Target for this series: a minimum direct gap of 5.807 eV for ZnCl2 (R-3m), within 0.020 eV, by adjusting the number of layers. Calculations are done with HSE06@PBE in GPAW. The crystal structures were relaxed beforehand with rev-vdW-DF2. Only the settings 1, 2, 3 and 4 layers were available for the calculations.

The initial run at 1 layer returned 6.060 eV.

Because the first run was made at the extreme setting and its result was too high, the search can proceed in one direction only. The run at 3 layers followed and gave 5.796 eV.

The result agrees with the target of 5.807 eV within the tolerance, so no further runs are needed. The search took two runs.